### Searching among films that contain aluminium for a given electron affinity

In this exercise we look among 8 films that contain aluminium for one with an electron affinity of 4.41 eV, within 0.05 eV. The electron affinity is calculated for one candidate at a time with PBEsol in GPAW with local orbitals. The crystal structures used here had been relaxed beforehand with PBE. The table below lists the band gap of every candidate, taken from earlier calculations.

| candidate | crystal structure | film | band gap (eV) |
|---|---|---|---|
| Al2SbAs(11-20) | P3m1 | 4.2 Å | 1.7 |
| GaAlN2(11-20) | – | 8 Å, Ga at the surface | 2.0 |
| Al5Ga3In2N10(11-20) | – | 8 Å, In at the surface | 1.3 |
| Al2AsP(010) | Cm | 17.9 Å | 1.0 |
| AlGa2As2P(11-20) | P3m1 | 10.0 Å | 0.9 |
| AlGaInAs3(010) | Imm2 | 6.2 Å | 0.3 |
| Al5Ga3B2N10(11-20) | – | 8 Å, B at the surface | 2.1 |
| Sc2Al5Ga3N10(11-20) | – | 8 Å, Sc at the surface | 2.3 |

For films that contain aluminium, earlier results suggest that a larger band gap mostly goes with a smaller electron affinity. This trend helps us decide which candidate to try next. The calculation for Al2SbAs(11-20), our first candidate, yields 3.61 eV. Too low. A crystal with a smaller band gap should bring us closer, so we try Al2AsP(010) with 1.0 eV, which gives 4.41 eV. This matches the target of 4.41 eV, so the search stops after two runs.